Screening crystals that contain praseodymium by volume per atom

The question is which of 12 crystals that contain praseodymium has a volume per atom of 18.48 Å³, to within 0.60 Å³. The volume per atom is calculated for one candidate at a time with VASP 6.6.1 at the PBE level.

The mean atomic mass is already known for every candidate and is listed in the following table.

```
candidate    structure  mean atomic mass (u)
PrAlSO2         P4/mmm                    46
PrMg2In2Fe       P-62m                    79
Pr2Cr2Co15        C2/m                    67
PrFe4Sb12         Im-3                   107
Pr2NiPd2Ge5       Ibam                    92
PrFeNi3B        P6/mmm                    64
PrAlIn3Fe6        R-3c                    77
PrAg2Si2        I4/mmm                    83
Pr5Nd3Al3Co     P6_3mc                   106
PrCoB3C           Pbam                    41
PrMn8Co4        I4/mmm                    63
PrFe4Bi12         Immm                   169
```

For crystals that contain praseodymium, previous results indicate that the volume per atom tends to be larger when the mean atomic mass is higher. This tendency informs which candidate is tried. The calculation for PrFe4Sb12, the first candidate, yields 22.79 Å³. The value lies above the target, and PrMg2In2Fe, whose mean atomic mass of 79 u is lower, is tried next. The result is 22.55 Å³. The next candidate, PrMn8Co4, has a lower mean atomic mass, namely 63 u, since the last result was too high. Its value is 12.77 Å³. The next candidate, Pr2Cr2Co15, has a higher mean atomic mass, namely 67 u, since the last result was too low. Its value is 13.02 Å³. To raise the result, a candidate with a higher mean atomic mass is needed, and PrAlIn3Fe6 (77 u) is calculated next, giving 18.61 Å³. The target of 18.48 Å³ is matched to within the tolerance, and the search among the crystals stops here.